The share of Ca replaced by Zn that gives CaF2 (fluorite) a chosen density

This search looks for the share of Ca replaced by Zn that brings the density of CaF2 (fluorite) to 3.7 g/cm³. A deviation of up to 0.1 g/cm³ is accepted. All runs use r2SCAN in the unnamed plane-wave code. Runs were possible only at the settings 0, 25, 50, 75 and 100 %.

The starting point is 50 %. It gives 4.2 g/cm³. This is too high. One run does not show which direction to go, so a second run is made at 100 %. It gives 5.5 g/cm³.

The last two runs suggest, on a straight line, a setting of about 31 %. The closest available choice is 25 %, which gives 3.7 g/cm³. The tolerance is met, and the search stops after three runs.